## Selection of a crystal with a target volume per atom from crystals that contain silicon

Calculations with PBE+U in VASP 6.6.1 were performed for one candidate at a time, in order to identify among 11 crystals that contain silicon one whose volume per atom is 17.40 Å³, within 0.30 Å³.

The mean atomic mass of each candidate is already known and is listed below.

| candidate | structure | mean atomic mass (u) |
|---|---|---|
| Eu2Sc2Pt7Si2 | Pbam | 139.7 |
| Gd6CdSi2Te14 | P3 | 126.0 |
| Ni2SiO5 | Cmc2_1 | 28.2 |
| EuIr2SiGe | P4/nmm | 127.4 |
| HfZn2SiO6 | R3 | 43.3 |
| Gd2CoNi2Si6 | P2/m | 59.9 |
| GdNi8Si3 | C2/c | 59.3 |
| GdIr2Si | Pnma | 142.4 |
| NiCuSi2O6 | C2/c | 27.4 |
| Eu2Mo3Si4 | P2_1/c | 78.2 |
| BaEu2SiO5 | I4/mcm | 61.0 |

Earlier results for crystals that contain silicon show that those with a higher mean atomic mass mostly have a larger volume per atom. This relation was used to guide the choice of candidates.

1. The first candidate is EuIr2SiGe, whose volume per atom was calculated as 18.36 Å³.
2. This result is too high, so a candidate with a lower mean atomic mass was taken next: Gd6CdSi2Te14, with a mean atomic mass of 126.0 u. It gave 31.00 Å³.
3. The calculation for Gd6CdSi2Te14 contradicted the rule of thumb by moving away from the target. Other factors besides the mean atomic mass are therefore involved, and the search was continued. As the value exceeded the target, NiCuSi2O6, whose mean atomic mass is lower at 27.4 u, was calculated next and gave 11.08 Å³.
4. Drawing a straight line through the last two results gives a mean atomic mass of about 58.7 u. Calculation of GdNi8Si3, the nearest remaining candidate at 59.3 u, yielded 12.35 Å³.
5. Too low a result led to the choice of a crystal with a higher mean atomic mass, namely Eu2Mo3Si4 (78.2 u), which yielded 17.69 Å³.

This crystal is thus the one that was looked for, and no further candidates were calculated.